## Status of the search among films that contain potassium for a wanted ionisation energy

This search covers 11 films that contain potassium. The target is an ionisation energy of 4.412 eV, with a tolerance of 0.100 eV, and I calculate the candidates singly with PBEsol in VASP. Here are the known values of the band gap for the candidates, taken from earlier calculations.

```
candidate,crystal structure,film,band gap (eV)
KBiS2(11-20),R-3m,10.2 Å,1.192
KMgBi(100),P4/nmm,4.9 Å,0.707
K3AuGe4(100),Pmmn,13.1 Å,0.560
Rb2KF3(001),–,"8 Å, Rb at the surface",4.853
K2HBrO(100),P2_1/m,12.6 Å,3.381
KAgO2(010),P2_1/c,7.4 Å,0.310
K4NaCl5(010),Immm,9.2 Å,4.937
K2SiF6(110),Fm-3m,5.7 Å,6.930
KF(110),–,"11 Å, K at the surface",4.791
KLiZnS2(100),I-4m2,7.8 Å,2.637
KTlCl2(10-10),P-3m1,7.5 Å,3.693
```

I used a trend from earlier results for films that contain potassium. Those with a larger band gap mostly also have a higher ionisation energy.

I started with K3AuGe4(100). Its ionisation energy comes out as 3.054 eV.

The value is below the target. I therefore chose KLiZnS2(100), with its larger band gap of 2.637 eV, and got 5.423 eV.

Drawing a straight line through the two latest results suggests a band gap of roughly 1.751 eV. The closest remaining crystal is KBiS2(11-20), at 1.192 eV, which yields 4.383 eV.

With this result, I have found the crystal I was looking for, after three runs.